Which of these 10 crystals of four elements has a mean nearest-neighbour distance of 2.4311 Å, within 0.0300 Å? Each candidate is calculated in turn, with PBEsol in CP2K. Candidates and their known mean atomic mass:

| candidate | mean atomic mass (u) |
|---|---|
| NbVMo2Se8 (P2/m) | 81 |
| KYHg2Cl8 (Cm) | 68 |
| HfSi4GeN8 (Pm) | 34 |
| NaLaTi2O6 (P4/mmm) | 35 |
| Ca2MgSO6 (Fm-3m) | 23 |
| ScInSi2O7 (C2) | 30 |
| SrNb2SnO6 (P4/mmm) | 49 |
| TiNiSiGe (Pm) | 52 |
| ZrHfSe2S2 (C2) | 82 |
| BaNbAg2Sb4 (P4mm) | 117 |

For crystals of four elements, a higher mean atomic mass mostly goes with a larger mean nearest-neighbour distance. We use this to pick the next candidate.

1. The search begins with NbVMo2Se8, whose mean nearest-neighbour distance is 2.5022 Å.
2. Since the result is too high, the next candidate has a lower mean atomic mass. This is KYHg2Cl8, with 68 u. Its result: 2.5473 Å.
3. The result for KYHg2Cl8 moved away from the target. This goes against the rule of thumb. So the mean atomic mass is not all that counts. The search goes on. Since the result is too high, the next candidate has a lower mean atomic mass. This is TiNiSiGe, with 52 u. Its result: 2.4222 Å.

TiNiSiGe gives 2.4222 Å. This meets the target of 2.4311 Å. The search took three runs.